The volume per atom of ZnPbTe2 (R-3m) depends on the pressure. Which pressure gives 26.73 Å³, within 0.04 Å³? PBEsol calculations in GPAW 26.7.0 are used to find out. Runs are available only at 0, 0.5, 1 and 1.5 GPa.

At 1 GPa, the first run gives 26.94 Å³.
So far the value is too high. The search moves to 1.5 GPa because pressure lowers the volume per atom. Result: 26.71 Å³.
26.71 Å³ at 1.5 GPa is close enough to 26.73 Å³. The search ends after two runs.
An interpolation between the runs puts exactly 26.73 Å³ at about 1.457 GPa.